The aim is to find the strain along [0001] under uniaxial stress that brings the minimum direct gap of PbTiO3 (R3m) to 3.83 eV, to within 0.02 eV. Calculations use G0W0@PBE in ABINIT 10.8.3. Geometries were relaxed with PBEsol before the runs reported here. The available settings are -2, -1, 0, +1 and +2 %, and runs are limited to these.

Starting at +2 %, the calculation yields 3.91 eV.

Since the opening run used a limiting setting and its value was too high, only one side is left to try. Running 0 % next gives 3.75 eV.

From a straight line through the two latest results, the target should lie near +1.0 %. The closest setting, +1 %, gives 3.83 eV.

That is close enough to the target of 3.83 eV, and the search stops here.